# Setting the change in volume per atom of Fe3NiN (Pm-3m) through the pressure

Runs with MACE-MPA-0 in MACE 0.3.16 are to find the pressure at which the change in volume per atom of Fe3NiN (Pm-3m) is −2.036 %, within 0.100 %. Only 1.5, 3, 4.5 and 6 GPa are available as settings.

Run 1, at 3 GPa, gives −1.429 %. The value is above target. One run does not show which way to go, so 1.5 GPa is tried next, giving −0.730 %. The last two points, joined by a straight line, give about 4.3 GPa. Closest available is 4.5 GPa, giving −2.095 %. The target of −2.036 % is met within tolerance, so the search stops here.